Out of 14 crystals of space group P-6m2, we want the one with a density of 4.94 g/cm³, within 0.30 g/cm³. Candidates are calculated in turn with TPSS, using VASP 6.6.1.

This table gives the known mean atomic mass for every candidate.

\begin{tabular}{lr}
\hline
candidate & mean atomic mass (u) \\
\hline
Y4AsPSe3 & 77.6 \\
TiNbAlC & 44.9 \\
In7Sb & 115.7 \\
NiRu5 & 94.0 \\
Sc5InN6 & 35.3 \\
SiSn & 73.4 \\
Al6SiGe & 32.8 \\
Sc2GaInSe6 & 74.8 \\
AlGaIn2Se6 & 80.0 \\
In7Sn & 115.3 \\
Mg2PBr & 39.9 \\
TiTaCN & 63.7 \\
NiRh5 & 95.5 \\
In7Bi & 126.6 \\
\hline
\end{tabular}

The choice follows a trend seen for crystals of space group P-6m2. Earlier results show that a higher mean atomic mass mostly comes with a higher density. For SiSn, the first candidate, the density is 4.41 g/cm³. That is too low, so the next pick has a higher mean atomic mass: Y4AsPSe3, at 77.6 u. It gives 4.67 g/cm³. With 4.67 g/cm³, Y4AsPSe3 is within range of 4.94 g/cm³. That took two runs.